Using rVV10 in Quantum ESPRESSO, we search for the pressure that gives AlAs (zinc blende) a lattice parameter a of 5.7084 Å, within a tolerance of 0.0030 Å. Keep in mind that the runs are limited to 0, 0.5, 1, 1.5 and 2 GPa.

The first run, at 1 GPa, gives 5.7335 Å.

So far the result is too high. We know that pressure usually shortens the lattice parameters. That points us to 2 GPa, and this run gives 5.7069 Å. This lands close enough to 5.7084 Å, and we stop.